# Finding the pressure that gives NiWSi (Amm2) the wanted density

This part looks for the pressure that gives NiWSi (Amm2) a density of 12.433 g/cm³, within 0.030 g/cm³. All runs use PET-OMAD-S in UPET. Calculations are only available at the following settings: 0, 3, 6 and 12 GPa.

Our first run is at 0 GPa and gives 12.305 g/cm³. With the value too low at this point, the physics helps: pressure raises the density. Following that, the next setting is 3 GPa, which gave 12.445 g/cm³. This meets the target of 12.433 g/cm³ within the tolerance, so no further runs are needed. Between the runs, an interpolation puts exactly 12.433 g/cm³ at roughly 2.74 GPa.